Calculations with r2SCAN, run in the unnamed code, are made one candidate at a time to find which of 12 crystals of space group P2_1/c reaches a band gap of 1.1 eV, within 0.2 eV. For every candidate, the mean atomic mass is known in advance and given below.

| candidate | mean atomic mass (u) |
|---|---|
| NaSb | 72.4 |
| GeO2 | 34.9 |
| Na2Be2O3 | 16.0 |
| SrMgO4 | 29.3 |
| LaAs2 | 96.3 |
| MgSc2GeO6 | 28.3 |
| CuP2 | 41.8 |
| CO2 | 14.7 |
| FeAsSe | 69.9 |
| SiO2 | 20.0 |
| ZnSiN2 | 30.4 |
| SnO2 | 50.2 |

Within crystals of space group P2_1/c, those with a higher mean atomic mass have mostly shown a smaller band gap in earlier results, and this guides the search.

We start with LaAs2, which gives 0.3 eV.

Since the value is too low, we turn to NaSb, with a lower mean atomic mass of 72.4 u. The result is 0.7 eV.

Next comes SnO2, whose mean atomic mass of 50.2 u is closest to the linear estimate of 48.5 u. Its result is 1.1 eV.

The result is close enough to 1.1 eV, so this crystal is the one the search was looking for.